# On the band gap of crystals that contain chlorine and the search for a target value

The aim is to find, among 13 crystals that contain chlorine, a crystal whose band gap equals 6.66 eV to within 0.20 eV. Candidates are evaluated successively by SCAN calculations with GPAW. The crystal structures were relaxed beforehand with PBEsol.

The candidates and their known mean atomic mass are listed as follows.

| candidate | mean atomic mass (u) |
|---|---|
| Cu4ICl3 (P-43m) | 60.93 |
| K3BaSe2Cl (P4/mmm) | 64.00 |
| SnSbCl (P3m1) | 91.97 |
| Cs2AgSbCl6 (Fm-3m) | 70.81 |
| Cs2AgBiCl6 (Fm-3m) | 79.54 |
| Li5BrCl4 (Immm) | 25.64 |
| Li2ZnCl4 (spinel) | 31.58 |
| Rb2PtCl6 (Fm-3m) | 64.30 |
| CsMgCl3 (R-3m) | 52.71 |
| PbSbCl (P3m1) | 121.47 |
| RbKPtCl6 (F-43m) | 59.15 |
| Li4ZnCdCl8 (F-43m) | 34.94 |
| CsMnCl3 (R-3m) | 58.84 |

Within crystals that contain chlorine, a higher mean atomic mass has mostly been found together with a smaller band gap in previous results, and this observation informs which candidate is examined next.

1. The search starts with CsMnCl3, which gives 2.19 eV.
2. With the result too low, Li5BrCl4 is selected for its lower mean atomic mass (25.64 u). Its calculated value is 6.57 eV.

This crystal is therefore the one sought, and the search ends after two runs.